Which of the crystals that contain oxygen has the wanted minimum direct gap

This exercise looks for a minimum direct gap of 2.733 eV, within 0.100 eV, among 13 crystals that contain oxygen. Candidates are run one after the other with PBE in GPAW 26.7.0. Structure relaxation was done separately, with PBEsol, before these runs.

The following table gives the known mean atomic mass for each candidate.

| candidate | mean atomic mass (u) |
|---|---|
| TaSbO4 (Cmmm) | 61 |
| ScTaO4 (P2/c) | 48 |
| Al2Ga2SiO8 (C2/m) | 27 |
| NaClO4 (Cmcm) | 20 |
| TiPbBi2O6 (Pmm2) | 77 |
| KNbO3 (Pm) | 36 |
| Na3GaO3 (C2/m) | 27 |
| VInO4 (I4_1/a) | 38 |
| TiGe2SnO6 (P4mm) | 41 |
| BaSnP2O8 (P-3m1) | 37 |
| Zn2GePbO6 (R3) | 51 |
| MgTiBi2O6 (R-3) | 59 |
| VPO5 (P4/nmm) | 23 |

Earlier results for crystals that contain oxygen suggest a rule. Those with a higher mean atomic mass mostly show a smaller minimum direct gap, and this steers the choice.

First we calculate TaSbO4: the minimum direct gap is 0.867 eV. This is too low, so the next candidate has a lower mean atomic mass: TiGe2SnO6, with 41 u. It gives 2.532 eV. A straight line through the last two results puts the target at a mean atomic mass of about 39 u. Of those left, VInO4 comes nearest (38 u), and it gives 1.728 eV. VInO4 does not follow the rule of thumb: its result lies further from the target. Other factors besides the mean atomic mass matter, so we continue. We need a higher value and therefore a lower mean atomic mass. The next candidate, Al2Ga2SiO8 (27 u), yields 3.517 eV. The last two results, joined by a straight line, point to a mean atomic mass near 32 u. Running KNbO3, whose mean atomic mass of 36 u is the nearest among those left, gives 2.798 eV. With this result the target of 2.733 eV is met, and the search among the crystals is complete.